**A screen of films that contain boron by net spin moment per atom**

We looked for a crystal among 12 films that contain boron whose net spin moment per atom is 0.528 μB, with a tolerance of 0.020 μB. Each candidate was calculated in turn with PBEsol in VASP 6.6.1.

We start from the mean nearest-neighbour distances of the candidates, which were calculated before:

```
candidate,crystal structure,film,mean nearest-neighbour distance (Å)
Ga2Fe3B10(010),–,"8 Å, Ga at the surface",1.828
Fe5B3P2(001),–,"7 Å, P at the surface",2.012
Co10B3C2(101),–,"8 Å, C at the surface",1.993
NdB6(110),Pm-3m,5.8 Å,1.853
Fe4B3(001),C2/c,7.4 Å,1.919
FeB4(001),Pnnm,7.5 Å,1.732
CeNi2B2C(100),I4/mmm,5.4 Å,1.828
Fe3B10P2(010),–,"8 Å, P at the surface",1.784
CoNiB(110),Fmmm,3.6 Å,1.937
Cr3Mo2B10(11-20),–,"7 Å, Mo at the surface",1.863
FeCo2NiB4(010),–,"8 Å, Ni at the surface",1.906
MnCoNi2B2(110),Fmm2,5.4 Å,2.010
```

Earlier results for films that contain boron show that those with a larger mean nearest-neighbour distance mostly have a larger net spin moment per atom. We used this to guide which candidate to try. For Fe3B10P2(010), our first candidate, we get a net spin moment per atom of 0.127 μB. The value is below the target, so we picked FeCo2NiB4(010), which has a larger mean nearest-neighbour distance (1.906 Å). Its result is 0.124 μB. Against our rule of thumb, FeCo2NiB4(010) ends up further from the target. This shows that the mean nearest-neighbour distance is not the only thing that counts, so we continued the search. Since the value is too low, the next choice is Fe5B3P2(001), whose mean nearest-neighbour distance of 2.012 Å is larger. It yields 0.522 μB. This matches 0.528 μB within the tolerance, so the search is over.